**Crystals of the NiAs type: selection by density**

Sought: a crystal, out of 11 crystals of the NiAs type, whose density is within 0.10 g/cm³ of 6.18 g/cm³. Method: r2SCAN. Program: the unnamed code. One candidate per run. The mean atomic mass of each candidate is already known:

```
candidate  mean atomic mass (u)
AlSn                      72.85
AlRu                      64.03
MnTe                      91.27
GaSn                      94.22
MgSe                      51.64
MoC                       53.98
SiGe                      50.36
InSn                     116.76
NbCu                      78.23
SrO                       51.81
VS                        41.50
```

In earlier results for crystals of the NiAs type, mean atomic mass and density mostly rise together, with a higher mean atomic mass corresponding to a higher density. Candidates are chosen accordingly. SrO is taken first. Result: 5.09 g/cm³. The value is below the target. The next candidate, AlSn, has a higher mean atomic mass (72.85 u) and gives 5.15 g/cm³. The result is too low. MnTe, with a higher mean atomic mass of 91.27 u, follows and gives 6.19 g/cm³. This is within the tolerance of the target, so this crystal is the one sought.